## Crystals of four elements: search for a set shear modulus

Calculations with SevenNet-0 in SevenNet were made for one candidate after another, to find among 10 crystals of four elements one with a shear modulus of 37 GPa within 2 GPa. Earlier calculations had already given the volume per atom of every candidate. These values were as follows.

| candidate | structure | volume per atom (Å³) |
|---|---|---|
| ScGaCu2O4 | P-3m1 | 12.242 |
| MgZnSeS | P3m1 | 23.343 |
| VMnAlCo | F-43m | 12.162 |
| HfSiSn2O8 | Pmmm | 11.505 |
| MgZnSi4O10 | Amm2 | 9.790 |
| MnFeNi5Pt | Immm | 11.877 |
| ZrHfTa2O8 | Pm | 11.595 |
| W2GeSnO10 | Pm | 18.203 |
| In4SbAsP2 | P-42m | 29.575 |
| RbLi2BiI6 | Fm-3m | 53.188 |

In earlier results for crystals of four elements, those with a larger volume per atom had mostly shown a lower shear modulus. The candidates were selected on this basis. The first candidate, ZrHfTa2O8, gave a shear modulus of 54 GPa. A result that high called for a larger volume per atom. The next candidate, W2GeSnO10, with a volume per atom of 18.203 Å³, gave 22 GPa. From the last two results, a straight line gave a volume per atom of roughly 15.105 Å³ for the target. ScGaCu2O4, with 12.242 Å³, was nearest among those left and gave 38 GPa. The result matched the target of 37 GPa within the tolerance, so this crystal was the one sought.